Here is how I searched the 11 sheets that contain oxygen for one with a work function of 7.9 eV, to within 0.1 eV. Each work function was calculated separately with rev-vdW-DF2 in VASP 6.6.1.

From earlier calculations, the mean nearest-neighbour distance of each candidate is already known, as the table below shows.

| candidate | form | mean nearest-neighbour distance (Å) |
|---|---|---|
| CuSn2O3 | 2 layers | 2.1507 |
| IrO2 | turned 180°, O over O | 2.0255 |
| CoO2 | parallel, O over O | 1.8667 |
| TiClO | single layer | 2.1277 |
| TaMoO4 | single layer | 2.0533 |
| CuO2 | 2 layers | 1.9342 |
| CoI2O8 | 2 layers | 1.8281 |
| NbFeSe2O2 | 2 layers | 2.1362 |
| FeClO | single layer | 2.0493 |
| PdWO4 | 2 layers | 1.9486 |
| In2O | single layer | 2.4440 |

The choice was guided by earlier results for sheets that contain oxygen, where those with a larger mean nearest-neighbour distance mostly have a smaller work function. The search began with In2O, at 4.4 eV. This was too low, which called for a smaller mean nearest-neighbour distance. I chose IrO2 at 2.0255 Å, and the result was 6.7 eV. Being too low, the result pointed to a crystal with a smaller mean nearest-neighbour distance. That was CoO2, at 1.8667 Å, with a result of 7.9 eV. That makes this crystal the one being looked for, and the search stops here.